Crystals that contain indium screened for a target formation energy

We search 12 crystals that contain indium for a formation energy of -0.2449 eV/atom, within 0.0300 eV/atom. Each candidate needs its own calculation. These use PBEsol in VASP.

The table below lists the candidates with their known mean atomic mass.

```json
[
  {"candidate": "CuInS2 (R3m)", "mean atomic mass (u)": 60.62},
  {"candidate": "InSn (C222)", "mean atomic mass (u)": 116.76},
  {"candidate": "Sr2InTlHg4 (R-3m)", "mean atomic mass (u)": 162.10},
  {"candidate": "Al2In2As3P (R3m)", "mean atomic mass (u)": 67.42},
  {"candidate": "ZnInAsTe (R3m)", "mean atomic mass (u)": 95.68},
  {"candidate": "YAl4Ga4InN10 (Pm)", "mean atomic mass (u)": 36.53},
  {"candidate": "AlGa3InAs5 (C2)", "mean atomic mass (u)": 72.56},
  {"candidate": "In4Au (Ccce)", "mean atomic mass (u)": 131.25},
  {"candidate": "Sc3Al3InN7 (I4mm)", "mean atomic mass (u)": 30.62},
  {"candidate": "Zr2InSi (P6_3/mmc)", "mean atomic mass (u)": 81.34},
  {"candidate": "AlGa2InP4 (Pm)", "mean atomic mass (u)": 50.64},
  {"candidate": "In2Au3Bi (C2/m)", "mean atomic mass (u)": 171.59}
]
```

Among crystals that contain indium, a higher mean atomic mass mostly goes with a higher formation energy. This is known from earlier results. It guides the choice of candidates. InSn is calculated first. Its formation energy is 0.0178 eV/atom. The result is above the target. The next candidate should have a lower mean atomic mass. We take Zr2InSi, whose mean atomic mass is 81.34 u. It gives -0.4633 eV/atom. The last two results give a linear estimate. The target should lie at a mean atomic mass of about 97.42 u. Among those left, ZnInAsTe is closest at 95.68 u. It yields -0.2888 eV/atom. The search ends here without a match. Based on the results so far and the rule that guided the search, the wanted crystal should have a mean atomic mass between 95.68 u and 116.76 u. None of the untried candidates has a mean atomic mass in that range. The closest result was that of ZnInAsTe, with -0.2888 eV/atom. The search took three runs in total.